This search looks for the pressure that brings the volume per atom of ZrO2 (P4_2/nmc) to 10.48 Å³, with a tolerance of 0.02 Å³, using LDA calculations run in SIESTA. The calculations are restricted to the following settings: 0, 2.5, 5 and 7.5 GPa.

The first run, at 0 GPa, gives 10.84 Å³. With the value too high, the choice of the next setting follows from the fact that pressure lowers the volume per atom. Accordingly, 5 GPa is tried next, and it yields 10.60 Å³. From a straight line through the latest two values, the target falls at roughly 7.5 GPa. Running the nearest setting, 7.5 GPa, gives 10.49 Å³. The search is therefore complete after three runs.